The biaxial strain in the (001) plane at which Cs2IBr (P4/mmm) attains a specified static permittivity

At which biaxial strain in the (001) plane does the static permittivity of Cs2IBr (P4/mmm) reach 9.30, within 0.06? This is determined here through PBE calculations in Quantum ESPRESSO. The admissible settings are limited to -1.5, -1, -0.5 and 0 %.

The run at 0 % returns 9.82. An extreme setting was used for the first run, and the resulting value exceeded the target. The remaining settings all lie on one side of it. Of these, -1 % came next and gave 9.19. Since the target falls between the values at -1 % and 0 %, the next run is made at -0.5 %, between them, and yields 9.48. The search ends without a suitable setting. Settings -1 % and -0.5 % are adjacent and bracket the target of 9.30, but both results fall outside the tolerance. Of the two, -1 % comes closest, at 9.19. A straight line between them would meet the target near -0.81 %.